This search looks for the pressure that brings the change in volume per atom of ZrHfSi2O8 (I-4m2) to -7.13 %, within 0.30 %, using PET-MAD-S 1.6 in UPET. Calculations are available at 5, 10, 15 and 20 GPa and at no other settings.

The first run, at 10 GPa, gives -4.01 %. Too high, with no direction known from one run. Second run at 5 GPa: -2.13 %. By a straight line through the last two points, the target lies at about 18.3 GPa. The run at 20 GPa, the closest setting available, gives -7.23 %. This is within the tolerance, so the search ends.